HSE06@PBE calculations in GPAW 26.7.0, one candidate at a time, seek a band gap of 1.9 eV (within 0.1 eV) among 15 crystals that contain aluminium. The structures used here are those relaxed with r2SCAN.

Known mean atomic mass of the candidates:

```
candidate           mean atomic mass (u)
YAlGa2N4 (I-4)                      38.9
Al3InS6 (Cm)                        38.8
Al2Ga4As3P3 (Pm)                    54.2
AlGa5N6 (R3)                        38.3
Al2InN3 (Cmc2_1)                    35.1
MgAlInO4 (Imma)                     32.9
GaAlAs2 (Pmn2_1)                    61.6
Al2Ga3InSb6 (Cm)                    92.4
AlInO3 (R3m)                        38.0
AlNO4 (P3_121)                      17.5
Al3InO6 (R3)                        29.2
AlAgTeS (Cc)                        73.6
LaAlPbO4 (I4mm)                     62.4
LuAl2BiO6 (P4/mmm)                  53.4
Ta3NbAl4O16 (Immm)                  41.7
```

In earlier results for crystals that contain aluminium, the band gap is mostly smaller where the mean atomic mass is higher. Candidates are chosen accordingly.

Al3InS6 comes first and gives 2.4 eV.

The result is too high, so Ta3NbAl4O16 follows, with a higher mean atomic mass of 41.7 u. It yields 3.6 eV.

Contrary to the rule of thumb, the value for Ta3NbAl4O16 departs from the target. Other factors than mean atomic mass matter, and the search goes on. To bring the value down, GaAlAs2 with a higher mean atomic mass (61.6 u) is calculated next: 2.0 eV.

With the result inside the tolerance of the target, this crystal is the one sought. The search took three runs.